Calculations with MACE-MPA-0 in MACE 0.3.16 were used to find the pressure at which the density of KZr2BiO6 (Pmm2) is 6.024 g/cm³, within 0.020 g/cm³. The setting can only take the values 0, 2.5, 5 and 10 GPa.

I began at 0 GPa and got 5.789 g/cm³.

The last value is too low, and pressure raises the density. The next setting is therefore 2.5 GPa, with a result of 5.904 g/cm³.

A straight-line estimate through the last two runs gives about 5.1 GPa. Running the nearest setting, 5 GPa, yields 6.011 g/cm³.

This meets the target within the tolerance. Total: three runs.